We are given 11 crystals of space group C2 and need one with a volume per atom of 13.7 Å³, to within 0.8 Å³. Candidates are calculated one by one using PBEsol in VASP 6.6.1. We start from the mean atomic mass, which is known for all candidates:

| candidate | mean atomic mass (u) |
|---|---|
| InCuH2O2 | 35 |
| AlInCu2W4O16 | 53 |
| Ge2SnO6 | 40 |
| MgZnHg2Se4 | 101 |
| ZnGa2Se2S2 | 61 |
| Cd2AsP3 | 65 |
| WC3O8 | 29 |
| AlIn3Sb2As2 | 96 |
| Ta2Pb3O8 | 85 |
| Cd2TeSe | 108 |
| Zn2Cu4SiGeS8 | 46 |

Here we rely on earlier results for crystals of space group C2, in which a higher mean atomic mass mostly goes together with a larger volume per atom. A first calculation on InCuH2O2 returns 11.4 Å³. Too low, then. Next is Zn2Cu4SiGeS8, whose mean atomic mass of 46 u is higher, and it yields 17.9 Å³. Next, a linear estimate gives a mean atomic mass of about 39 u, and Ge2SnO6, with 40 u, is the closest candidate left. It gives 14.7 Å³. Here the search ends without a result. By the rule that guided it and the outcome of the three runs, the wanted mean atomic mass lies between 35 u and 40 u. Since none of the untried candidates falls in that interval, there is nothing left to compute. The closest value obtained was 14.7 Å³, for Ge2SnO6.